**Determination of the pressure at which W2Mo3 (R-3m) attains a prescribed volume per atom**

It is asked at which pressure the volume per atom of W2Mo3 (R-3m) reaches 15.574 Å³, within 0.030 Å³. The question is answered by calculations with PBEsol in Quantum ESPRESSO. The settings open to calculation are restricted to 0, 2.5, 5 and 10 GPa.

The search is begun at 0 GPa, where 15.837 Å³ is obtained. Because the current result is too high and pressure lowers the volume per atom, the search proceeds to 2.5 GPa. The value found there is 15.694 Å³.

From a straight line through the two most recent results, the target is expected at about 4.6 GPa. At 5 GPa, the closest setting available, 15.560 Å³ is obtained. The deviation from the target of 15.574 Å³ is within the tolerance, so the search stops here, after three runs in all.